**Selection by formation energy within a set of crystals of space group Cm that contain arsenic**

To determine which of 11 crystals of space group Cm that contain arsenic has a formation energy of -0.241 eV/atom (tolerance 0.010 eV/atom), successive PBEsol calculations were performed in Quantum ESPRESSO, one candidate at a time.

The mean atomic mass, which is already known for every candidate, is listed below.

| candidate | mean atomic mass (u) |
|---|---|
| Al3SbAsP | 51.43 |
| Ga5As2P3 | 59.14 |
| AlIn4SbAs5P | 84.47 |
| Ga5Sb2AsP2 | 72.90 |
| Al2Ga4SbAs3P2 | 61.78 |
| AlGaIn3AsP4 | 64.00 |
| Al3AsP2 | 36.30 |
| Al2GaInSbAsP2 | 62.14 |
| AlGa3InSbAs4 | 77.24 |
| In7As3P4 | 82.31 |
| Al2Ga2AsN3 | 38.79 |

Among crystals of space group Cm that contain arsenic, earlier results show that a higher mean atomic mass generally goes with a higher formation energy. This trend guided the choice of candidates.

1. The search started with Al2GaInSbAsP2, yielding -0.252 eV/atom.
2. To raise the value, a candidate with a higher mean atomic mass was selected. AlGaIn3AsP4, with 64.00 u, gave -0.291 eV/atom.
3. Contrary to the rule of thumb, the value for AlGaIn3AsP4 lies further from the target, so the mean atomic mass is not all that matters. The search was continued. With the result below the target, the search moved to Ga5Sb2AsP2, whose mean atomic mass is higher at 72.90 u, and obtained -0.233 eV/atom.

As the value lies within the tolerance, this is the crystal sought, found after three runs.